At which biaxial strain in the (0001) plane does the density of Zr2HfPb3O9 (P3m1) reach 8.389 g/cm³, within 0.020 g/cm³? I answer this with PBEsol calculations in GPAW 26.7.0. Runs are available at -1.5, 0, +1.5 and +3 % and at no other settings.

At 0 %, the result is 8.666 g/cm³.

The value so far is too high. Since stretching a crystal usually lowers its density, I moved to +3 %, which gives 8.385 g/cm³. The value is close enough to 8.389 g/cm³, so I end the search after two runs.